To find the share of Te replaced by Se giving HgCdTe2 (P3m1) a mean nearest-neighbour distance of 2.6776 Å (tolerance 0.0090 Å), a series of Stillinger-Weber calculations was run in LAMMPS. Runs are limited to 0, 12.5, 50, 75 and 100 %.

The search starts at 75 %, with a result of 2.6495 Å.

As the value is too low and one run gives no direction, a second calculation is performed at 12.5 %, with the result 2.7459 Å.

A linear estimate from the last two points puts the target near 57 %. The run at 50 %, the closest available setting, gives 2.6733 Å.

The result is within the tolerance, so no further runs are needed. Total: three runs.